Biaxial strain in the (111) plane and the density of Ta (bcc)

The aim is to find the biaxial strain in the (111) plane at which the density of Ta (bcc) reaches 15.726 g/cm³, within 0.010 g/cm³. This is determined by calculations with LAK in VASP. The setting can take only the values -0.5, 0, +0.5 and +1 %, and no others are available for calculation.

At 0 %, the first run yields 15.819 g/cm³. At this stage the result was too high. It is known that stretching a crystal usually lowers its density. Accordingly, the search moved to +0.5 %, where the calculated value was 15.729 g/cm³. This satisfies the tolerance. In total the search comprised two runs.